### Finding the share of Ag replaced by Cu that gives CoAg (WC type) a set density

VASP 6.6.1 calculations with LDA guide the search. The target is a density of 9.92 g/cm³ for CoAg (WC type), within 0.04 g/cm³. We vary the share of Ag replaced by Cu. The runs exist for 0, 25, 50, 75 and 100 %, and for no other settings.

The search starts at 50 %, with a result of 10.09 g/cm³.

The result lies too high. A single run cannot show the trend. We test 75 % and get 9.93 g/cm³. We are within the tolerance now, and the search stops after two runs.